### Tuning the formation energy of YSc3Ga2N6 (Pmm2) by share of Sc replaced by Al

The aim here is to find the share of Sc replaced by Al at which the formation energy of YSc3Ga2N6 (Pmm2) reaches -0.94 eV/atom, within 0.02 eV/atom. The calculations use PBE in VASP. The settings available for the runs were 0, 33.3, 66.7 and 100 %, and no others.

At 100 %, the first calculation gives -0.74 eV/atom. Our first run used the outermost setting there is, and the value it gave is too high. That leaves just one side to explore, so we move on to 33.3 %, which yields -0.99 eV/atom. Since the results at 33.3 % and 100 % bracket the target, the next run is at 66.7 %, in between. The result is -0.87 eV/atom. The settings 33.3 % and 66.7 % are neighbours, and the target of -0.94 eV/atom lies between their results, yet neither result falls within the tolerance. The closer of the two is 33.3 %, with -0.99 eV/atom. A straight line between the two results reaches -0.94 eV/atom at about 47 %.